### Crystals that contain phosphorus with a prescribed density

The target is a density of 3.826 g/cm³, within 0.060 g/cm³, among 11 crystals that contain phosphorus. Each candidate is calculated in turn with r2SCAN+D3(BJ), using GPAW. For every candidate the mean atomic mass is already available:

| candidate | structure | mean atomic mass (u) |
|---|---|---|
| B3AsP2 | I-4m2 | 28 |
| GaB3P4 | P-43m | 28 |
| In3AsP2 | Imm2 | 80 |
| Ba2P | R-3m | 102 |
| PI3 | P6_3 | 103 |
| ZnPS3 | C2/m | 39 |
| B4PN3 | R-3m | 15 |
| InP | wurtzite | 73 |
| GaP | zinc blende | 50 |
| AlGaInP3 | P3m1 | 51 |
| Ga3BP3N | Amm2 | 41 |

In earlier results for crystals that contain phosphorus, crystals whose mean atomic mass is higher mostly had a higher density. The search follows this rule within the family.

B4PN3 comes first. Its density is 2.183 g/cm³. With the result too low, In3AsP2 is chosen for its higher mean atomic mass of 80 u. It returns 5.083 g/cm³. Linear estimate: a mean atomic mass near 52 u. The closest remaining candidate is AlGaInP3, at 51 u, with a result of 3.845 g/cm³. This crystal matches the target of 3.826 g/cm³ and is the one that was looked for. The search ends after three runs.